At which share of Al replaced by Ga does the density of Al5InAs5P (Cm) reach 4.63 g/cm³, within 0.06 g/cm³? Calculations with r2SCAN in VASP answer this. Calculations can be done at 0, 40, 60, 80 and 100 % and at no other setting.

Starting at 40 %, the result is 4.41 g/cm³. With the value too low and the direction unknown after one run, the next run is at 60 %. It yields 4.66 g/cm³. With this value the target of 4.63 g/cm³ is met, and no further run is needed. To reach exactly 4.63 g/cm³, the setting would need to be about 57.6 %, as interpolation between runs shows.